Calculations with Stillinger-Weber in LAMMPS are used to determine the biaxial strain in the (0001) plane at which the in-plane stress of ZnCd5Te6 (P31m) equals -1.39 GPa, within 0.20 GPa. It is assumed that runs are possible at -2, -1, +1 and +2 % and at no other settings.

First, the calculation is carried out at +2 %. The result is 1.62 GPa. It is known that more stretching needs more tensile stress. With the current value too high, the setting is therefore moved to +1 %, and 0.82 GPa is obtained. A straight line through the last two runs reaches the target at about -1.8 %. The nearest available setting is -2 %, which gives -1.72 GPa. The results at -2 % and +1 % bracket the target. A run is therefore made at -1 %, between the two, and -0.85 GPa is found. The search is ended without success. Although -1.39 GPa is bracketed by the results for -2 % and -1 %, both lie outside the tolerance. The best available setting is -2 %, with -1.72 GPa, while interpolation suggests that the target would be reached at about -1.6 %.